The goal is a mean nearest-neighbour distance of 2.5894 Å for HfTiSe4 (P-4m2), give or take 0.0020 Å. The question is what pressure gets there. We use PBEsol calculations in VASP to find out. Runs were possible at a fixed set of settings only. These were 0, 2, 4 and 6 GPa.

The first run is at 4 GPa. It gives 2.5767 Å. The search tries 2 GPa next and gets 2.5884 Å. The reason for this choice is simple. The value was too low, and pressure usually brings the atoms closer together. That meets the target of 2.5894 Å, so the search is over.